This search covers 10 crystals of space group P2. The goal is a density of 7.5 g/cm³ within 0.1 g/cm³, and we calculate candidates one at a time using MACE-MPA-0 in MACE 0.3.16.

For every candidate, the mean atomic mass is known in advance. Here they are:

```
candidate     mean atomic mass (u)
ZrVSi4                        42.4
Hf2TiRuO8                     52.8
HfTi2SnO8                     43.4
TaNbGa2O8                     45.1
TiTaVSi6                      49.8
ZrHfCoNi3Si4                  61.7
Zr2TiMoSi8                    45.9
HfTiV2O8                      38.0
Hf3SiGe2O12                   50.0
CaHfTa2O8                     59.0
```

For crystals of space group P2, earlier calculations suggest that the mean atomic mass and the density tend to rise together: a higher mean atomic mass mostly means a higher density. That guides which candidate to try.

1. We start with ZrVSi4, which gives a density of 4.8 g/cm³.
2. Too low a value calls for a higher mean atomic mass. The candidate CaHfTa2O8, with 59.0 u, is calculated next and gives 7.7 g/cm³.
3. The value lies above the target, and Hf2TiRuO8, whose mean atomic mass of 52.8 u is lower, is tried next. The result is 7.6 g/cm³.

That fits the target of 7.5 g/cm³, so this crystal is the answer.